We look for the biaxial strain in the (111) plane that gives InSb (zinc blende) a maximum zone-centre phonon frequency without LO shift of 182.12 cm⁻¹, to within 0.50 cm⁻¹, using PBE+D4 in CP2K. The setup allows runs at -2, -1, 0, +1 and +2 % and at no other settings.

First run at 0 %: 175.29 cm⁻¹. The result lies below the target. To find out which way to go, we run at +2 % and get 173.32 cm⁻¹. We reverse direction and run at -1 %, since the last step goes the wrong way. Result: 179.18 cm⁻¹. Drawing a straight line through the last two points puts the target near -2.5 %. At -2 %, the nearest option, we obtain 182.46 cm⁻¹. The value is close enough to 182.12 cm⁻¹, so the search closes after four runs.